The thickness of a film with (11-20) faces that brings the work function of NbN (WC type) to 3.860 eV ± 0.010 eV is sought, using PBEsol in VASP. The calculations used structures previously relaxed with PBE. Only the following settings are available for runs: 4.4, 5.9, 7.4 and 8.9 Å.

Run 1 is at 8.9 Å: 4.139 eV. The first run already used a setting at the end of the range, and its value came out too high. That leaves only the settings on one side of it, so the next run uses 5.9 Å. It gives 4.071 eV. Not far enough yet. A run further on, at 4.4 Å, gives 3.857 eV. The target is met within the tolerance, which ends the search.

The table gives every run from the preceding steps, ordered as they were performed.

| thickness (Å) | work function (eV) |
|---|---|
| 8.9 | 4.139 |
| 5.9 | 4.071 |
| 4.4 | 3.857 |